## Locating the wanted change in volume per atom among lanthanum-doped crystals

Among 14 lanthanum-doped crystals, the workflow seeks one with a change in volume per atom within 0.4 % of -2.3 %, calculating the change in volume per atom with PET-MAD-S 1.6 in UPET for one candidate at a time.

Earlier calculations give the distance to the site's neighbours of each candidate:

```
candidate   crystal structure                                                                defect  mean distance to neighbours (Å)
MgZnO2                     Cm                                            La-doped, cell of 24 atoms                             2.27
BaTiO3                    R3m  La-doped, −1.6% biaxial strain in the (0001) plane, cell of 35 atoms                             2.75
Y                         fcc                                            La-doped, cell of 27 atoms                             3.64
ThPdSn           half-Heusler                                            La-doped, cell of 24 atoms                             2.99
BaZn2                    Imma                                            La-doped, cell of 24 atoms                             3.65
BaSi2               CdI2 type                                            La-doped, cell of 27 atoms                             3.23
SrGe2               CdI2 type                                            La-doped, cell of 27 atoms                             3.13
YB6                     Pm-3m                                            La-doped, cell of 56 atoms                             3.01
Mg2Zn3CdO6                 Cm                                            La-doped, cell of 36 atoms                             2.27
HfB2                   P6/mmm                                            La-doped, cell of 54 atoms                             2.60
YB2                    P6/mmm                                            La-doped, cell of 24 atoms                             2.80
BaSrIn2O5                  Cc                                            La-doped, cell of 36 atoms                             2.65
BaSrZrGeO6              F-43m                                            La-doped, cell of 40 atoms                             2.76
RbCu4S3                P4/mmm                                            La-doped, cell of 32 atoms                             3.54
```

Earlier results for lanthanum-doped crystals indicate that those with a larger distance to the site's neighbours mostly have a smaller change in volume per atom, and the search uses this.

Run 1: La-doped BaSrZrGeO6, giving -0.4 %. Since the value is too high, the next candidate is La-doped ThPdSn, whose distance to the site's neighbours is larger (2.99 Å). Result: 0.3 %. La-doped ThPdSn runs against the heuristic: its result lies further from the target. Other factors than distance to the site's neighbours matter, so the search continues. To lower the result, La-doped BaSi2 is tried, with a larger distance to the site's neighbours of 3.23 Å. It gives -2.5 %. This crystal is the match, found after three runs.